The aim was to find which of 11 films that contain antimony has an ionisation energy of 3.5 eV to within 0.1 eV. Candidates were calculated one after another with VASP 6.6.1 at the LDA level.

The following table lists the candidates together with their mean nearest-neighbour distance, taken from earlier calculations.

```
candidate          crystal structure    film  mean nearest-neighbour distance (Å)
GaInSb2(11-20)                   R3m   4.4 Å                               2.6333
InSb(10-10)                 wurtzite   7.9 Å                               2.7641
Sb4Te3S3(010)                   C2/m   8.2 Å                               2.5749
ScNbCo2Sb2(11-20)                R3m   8.3 Å                               2.4336
ZnCdSb3I(010)                     Cc   5.0 Å                               2.6678
SrLiSb(010)                     Pnma   7.1 Å                               2.8536
B3SbAsP(11-20)                  P3m1   3.4 Å                               1.9438
Al5InSb6(10-10)                 P31m  19.6 Å                               2.6520
Al5SbAs3P(11-20)                 R3m   6.0 Å                               2.4248
GaSb(110)                zinc blende  10.8 Å                               2.6113
SbAs(11-20)                      R3m   6.1 Å                               2.5860
```

The choice of the next candidate was based on earlier results for films that contain antimony, according to which a larger mean nearest-neighbour distance is mostly accompanied by a lower ionisation energy.

1. The search was started with GaInSb2(11-20), giving 5.0 eV.
2. The value being above the target, the next candidate was SrLiSb(010), which has a larger mean nearest-neighbour distance (2.8536 Å). It gave 3.5 eV.

Agreement within the tolerance was thereby obtained, and the search among the crystals was ended after two runs.